I wanted to find which of 11 crystals of space group P-31m has a mean nearest-neighbour distance of 1.711 Å, within 0.050 Å, calculating the mean nearest-neighbour distance for one candidate at a time with LDA in CP2K 2026.2. Known mean atomic mass of the candidates:

<table>
<tr><th>candidate</th><th>mean atomic mass (u)</th></tr>
<tr><td>MgZn5Te6</td><td>93.07</td></tr>
<tr><td>CdAs2O6</td><td>39.81</td></tr>
<tr><td>NiSb2O6</td><td>44.25</td></tr>
<tr><td>BiI3</td><td>147.42</td></tr>
<tr><td>AsI3</td><td>113.91</td></tr>
<tr><td>Mg5ZnTe6</td><td>79.38</td></tr>
<tr><td>Mn2FeP6C6</td><td>28.24</td></tr>
<tr><td>HgAs2O6</td><td>49.60</td></tr>
<tr><td>MgZnTe2</td><td>86.22</td></tr>
<tr><td>PbAs2O6</td><td>50.34</td></tr>
<tr><td>NiP2O6</td><td>24.07</td></tr>
</table>

To choose among the candidates, I rely on earlier results for crystals of space group P-31m, which show that those with a higher mean atomic mass mostly have a larger mean nearest-neighbour distance.

1. My first calculation was for AsI3. It gave 2.844 Å.
2. Since the value exceeds the target, I took CdAs2O6, whose mean atomic mass is lower at 39.81 u. The result was 1.889 Å.
3. The two latest results, joined by a straight line, point to a mean atomic mass of roughly 26.00 u. I chose NiP2O6, whose mean atomic mass of 24.07 u is closest, and got 1.731 Å.

This crystal is the one I was looking for.